Effective hole mass across crystals of space group C2: a targeted search

With LDA in CP2K, 11 crystals of space group C2 are calculated one at a time until an effective hole mass within 0.100 mₑ of 0.836 mₑ is found.

The band gap of each candidate is known from earlier calculations and is listed below.

```
candidate      band gap (eV)
Al2Ga2GeSb2Te            0.7
ScInGe2O7                3.0
Mg8S3O5                  1.1
AlGa2SbAs2               0.6
Si5Ge7                   0.8
SnC3O8                   3.1
Ga4N3F3                  1.3
Al2Ga4SbAs4P             0.6
Al2Ag2SeS3               1.6
Al2Ag2Se3S               1.3
Si2SnO6                  3.4
```

The choice is guided by earlier results for crystals of space group C2: in most of them, a larger band gap is accompanied by a larger effective hole mass. First to be calculated is AlGa2SbAs2, with 0.102 mₑ. Too low. Moving to a larger band gap, the search takes Ga4N3F3, whose band gap is 1.3 eV, and obtains 1.132 mₑ. Joining the two latest results by a straight line places the target near a band gap of 1.1 eV. Mg8S3O5, with 1.1 eV, is the nearest remaining candidate and yields 0.868 mₑ. This is the crystal that was sought, and the search ends.